Tuning the band gap of W3MoSe8 (Pmm2) through the biaxial strain in the (010) plane

The question addressed by these rev-vdW-DF2 calculations in Quantum ESPRESSO 7.5 is at which biaxial strain in the (010) plane the band gap of W3MoSe8 (Pmm2) equals 0.843 eV, within a tolerance of 0.010 eV. Runs can be performed at -1.5, 0, +1.5 and +3 %, and at no settings in between.

A first calculation at 0 % returns 0.891 eV.

The value is above the target. Since one run alone does not indicate the direction, a second calculation follows at +1.5 %, yielding 0.847 eV. This is within the tolerance of the target, so the search ends here.